Looking through crystals of space group P-42m for a set elastic constant C13

The task is to find, among 8 crystals of space group P-42m, one with an elastic constant C13 of 149 GPa, give or take 4 GPa. Each candidate is calculated in turn with r2SCAN in the unnamed code. Earlier calculations already give the mean nearest-neighbour distance of each candidate. The table below lists them.

```
candidate  mean nearest-neighbour distance (Å)
Al4SbAs2P                                 2.46
Al2HgTe4                                  2.68
ZnAl2Te4                                  2.65
CaAl2Te4                                  2.70
ScAlIn2N4                                 2.00
Al2CdTe4                                  2.68
Ga4SbAs2P                                 2.45
ScAlGa2N4                                 1.94
```

Earlier results for crystals of space group P-42m show a pattern. Those with a larger mean nearest-neighbour distance mostly have a lower elastic constant C13. That helps steer the search.

The first candidate is ZnAl2Te4. Its elastic constant C13 comes out at 27 GPa. This is below the target. A candidate with a smaller mean nearest-neighbour distance should help, and ScAlGa2N4 has one, at 1.94 Å. Its result is 149 GPa. That makes this crystal the answer. It took two runs to find it.